To find the strain along [001] under uniaxial stress at which the volume per atom of Ca2Ni6P5 (I4/mmm) comes to 13.85 Å³ (within 0.02 Å³), I ran MACE-MPA-0 calculations in MACE. Runs were only possible at -3, -1.5, 0, +1.5 and +3 %, so the answer is limited to those points.

The first run, at 0 %, gives 13.81 Å³.

So far the result is too low, and stretching a crystal usually gives it more volume. That points to +1.5 %, and running it gave 13.90 Å³. Neither 0 % nor +1.5 % gets within tolerance, although 13.85 Å³ lies between their results and no setting sits between them. Best of the two is 0 % with 13.81 Å³. Linear interpolation suggests the target corresponds to about +0.7 %.